At which strain along [0001] under uniaxial stress does the maximum zone-centre phonon frequency without LO shift of HfTiB4 (P6/mmm) come to 870 cm⁻¹, within 1 cm⁻¹? We answer this with r2SCAN calculations in VASP. Only the settings 0, +1.2, +2.4 and +3.6 % are available for runs.

The first run, at 0 %, gives 863 cm⁻¹. Since the first run, at an extreme setting, came out too low, settings on only one side are left. Next: +1.2 %, giving 870 cm⁻¹. This is close enough to the target, and the search ends after two runs.